The aim here is a density of 7.19 g/cm³ for Hf4CN3 (R-3m), to within 0.30 g/cm³, by adjusting the share of Hf replaced by Zr. Each trial is a calculation with PBEsol in VASP. It helps to keep in mind that the calculations cover just 0, 37.5, 62.5, 87.5 and 100 %, and nothing beyond these settings.

The search opens at 37.5 %, with a result of 11.26 g/cm³. That is too high, and a single run does not show which way to move, so a second run is made at 62.5 %. It gives 9.61 g/cm³. A straight line through the last two runs reaches the target at about 99 %. The nearest available setting is 100 %, which gives 7.21 g/cm³. The value now falls within the accepted range around the target, so the search is complete after three runs.